The goal is a maximum zone-centre phonon frequency without LO shift of 187.5 cm⁻¹ for InSbTeSe2 (single layer), give or take 0.5 cm⁻¹. The question is what biaxial strain in its plane gets there. We use PET-OMAD-S calculations in UPET 0.3.1 to find out. Runs were possible at a fixed set of settings only. These were 0, +0.5, +1 and +2 %.

The first run is at 0 %. It gives 192.6 cm⁻¹. A value that is too high at an end of the range leaves just one direction to go. So the search moves to +1 %. This run gives 187.6 cm⁻¹. That meets the target of 187.5 cm⁻¹, so the search is over.